To locate the biaxial strain in the (0001) plane giving a density of 3.28 g/cm³ (within 0.01 g/cm³) for AlBN2 (R3m), a series of PBEsol calculations was run in VASP. The grid of settings comprised -2, -1, 0, +1 and +2 % only.

The search began at +2 %, where the value was 3.22 g/cm³.

Because stretching a crystal usually lowers its density, and the result up to that point was too low, +1 % was chosen next. It gave 3.28 g/cm³.

This lay close enough to the target of 3.28 g/cm³, and the search stopped after two runs.